Target: band gap of 1.50 eV, within 0.20 eV, among 8 crystals of four elements. Method HSEsol, program VASP 6.6.1, one candidate per run. The crystal structures had been relaxed beforehand with r2SCAN.

The candidates are listed with their known mean atomic masses:

| candidate | mean atomic mass (u) |
|---|---|
| Cs2PtCl3F3 (Fmm2) | 69.4 |
| TaPb2BiO6 (Pmm2) | 90.0 |
| KTiTlF6 (P3m1) | 45.0 |
| Ba2TaInO6 (Fm-3m) | 66.6 |
| CsKGe2I6 (R3m) | 107.9 |
| Ta2NbVO10 (Pm) | 47.6 |
| BaMnSbF (P4/nmm) | 83.3 |
| ZrHfSi2O8 (Cm) | 37.8 |

For crystals of four elements, a higher mean atomic mass has mostly been found together with a smaller band gap in earlier results. The next candidate was selected on this basis.

First run, ZrHfSi2O8: band gap 5.80 eV.

This is too high, so a crystal with a higher mean atomic mass is taken next: TaPb2BiO6, with 90.0 u. It gives 2.22 eV.

Linear estimate: mean atomic mass about 100.5 u. The closest remaining candidate is CsKGe2I6, at 107.9 u. Result: 1.45 eV.

With this result the search ends, since this crystal is the one being looked for.